## A crystal with a chosen electron affinity from among films that contain selenium

This search covers 13 films that contain selenium and targets an electron affinity of 5.086 eV within 0.050 eV. The electron affinity is calculated for each candidate in turn, with PBEsol in Quantum ESPRESSO. For each candidate, the mean nearest-neighbour distance is already known from earlier calculations:

| candidate | crystal structure | film | mean nearest-neighbour distance (Å) |
|---|---|---|---|
| CdHgSeS(11-20) | R3m | 6.4 Å | 2.52 |
| Zn5TeSe3S(010) | Imm2 | 6.0 Å | 2.39 |
| InCuSe2(110) | I-42d | 4.1 Å | 2.42 |
| Pb6SeS5(100) | C2/m | 12.6 Å | 2.76 |
| ZnCdHgSe3(11-20) | P3m1 | 10.5 Å | 2.51 |
| ZnCd2SeS2(010) | Imm2 | 12.2 Å | 2.39 |
| PtGeSe(100) | Pca2_1 | 9.0 Å | 2.41 |
| Pb6Te3Se2S(010) | C2/m | 19.9 Å | 2.98 |
| Sb4Te3Se3(010) | C2/m | 4.1 Å | 2.64 |
| Ti3SeO5(001) | – | 14 Å, Se at the surface | 1.88 |
| LiCoSeO(11-20) | R3m | 9.4 Å | 1.98 |
| Cd2SeS(11-20) | P3m1 | 6.3 Å | 2.51 |
| Cd5TeSeS3(11-20) | R3m | 6.4 Å | 2.53 |

Among films that contain selenium, a larger mean nearest-neighbour distance has mostly gone with a smaller electron affinity in earlier results. We use this to pick candidates.

1. The first candidate is Pb6Te3Se2S(010), with an electron affinity of 4.280 eV.
2. The result is below the target. Next is Cd2SeS(11-20), with a smaller mean nearest-neighbour distance of 2.51 Å, giving 4.083 eV.
3. Against expectation, Cd2SeS(11-20) moved the result away from the target. The mean nearest-neighbour distance is clearly only part of the picture, and we continue. Since the value falls short, we try Ti3SeO5(001), whose mean nearest-neighbour distance is smaller at 1.88 Å. It gives 5.083 eV.

With this result the crystal meets the target of 5.086 eV, and we stop after three runs.